The task is to find, among 12 crystals of space group P3m1, one whose minimum direct gap is 0.4 eV within 0.1 eV. Candidates are calculated one by one with PBE, using VASP. Before these calculations, all structures were relaxed with PBEsol. The table below lists the mean atomic mass of each candidate, which is already known.

```
candidate  mean atomic mass (u)
GaInP2                    61.62
MgCdTeS                   74.09
ScAl4BN6                  20.64
YScO3                     36.37
ScAlInN3                  38.13
SiPbC2                    64.83
InAlN2                    42.45
CdHgS2                    94.28
Ga3AlAs4                  66.98
In6AsP5                   76.56
LiCuBrCl                  46.46
CdSnTeS                   97.69
```

In the search that follows, one guide is the trend seen earlier for crystals of space group P3m1: where the mean atomic mass is higher, the minimum direct gap is mostly smaller.

A first calculation, for GaInP2, yields a minimum direct gap of 0.7 eV. With the last value too high, Ga3AlAs4 is taken next, as its mean atomic mass (66.98 u) is higher. The calculation yields 0.6 eV. According to a straight line through the two most recent results, the target corresponds to a mean atomic mass of about 77.70 u. Of the crystals not yet calculated, In6AsP5, with 76.56 u, lies nearest, and it gives 0.4 eV. Here the target of 0.4 eV is met, and the crystal in question has been found after three runs.